Aim: the thickness of a hydrogen-capped film with (100) faces that brings the band gap of Ge (P4_32_12) to 1.424 eV, within 0.020 eV. Method: optB88-vdW in SIESTA 5.4.2. The crystal structures were relaxed beforehand with r2SCAN. The protocol allows runs at 5.9, 8.9, 11.9 and 14.8 Å and at no other settings.

My first calculation is at 11.9 Å, with a result of 1.058 eV. Too low so far. Since a single point does not tell me the direction, I run at 8.9 Å as well and obtain 1.162 eV.

The direction was right, but the step too short. At 5.9 Å, further on, the result is 1.417 eV. The result lies within the tolerance. I end the search after three runs.